I looked for a crystal among 14 crystals that contain tantalum whose mean nearest-neighbour distance is 1.898 Å, allowing 0.030 Å either way, using revTPSS in VASP on one candidate at a time. Below are the candidates with their known mean atomic mass.

```
candidate                 mean atomic mass (u)
TaSi3Ge4 (P-43m)                            69
Rb2TaNbO6 (Fm-3m)                           54
TaAl2 (fluorite)                            78
TaAl (Cmmm)                                104
ScTaPb2O6 (P4/mmm)                          74
Ta3Al5 (P4/mmm)                             85
TaNi3Si3Ge (Pm)                             64
Ba2Ta2O7 (Fd-3m)                            68
TaAlPb2O6 (P4/mmm)                          72
TiTaAlMo (F-43m)                            88
TaAlO4 (P-4m2)                              45
TaCo2Mo (Cmmm)                              99
KTaS3 (cubic perovskite)                    63
TaNbCo6 (Fm-3m)                             78
```

For crystals that contain tantalum, earlier results suggest that the mean nearest-neighbour distance is mostly larger when the mean atomic mass is higher. I pick the next candidate with this in mind.

I start with TaAlPb2O6, which gives 2.091 Å. To bring the value down I go to a lower mean atomic mass: TaNi3Si3Ge at 64 u gives 2.353 Å. With TaNi3Si3Ge the value went the wrong way, contrary to the rule of thumb. The mean atomic mass alone does not decide it, and I go on. To bring the value down I go to a lower mean atomic mass: TaAlO4 at 45 u gives 1.915 Å. So this is the one, found after three runs.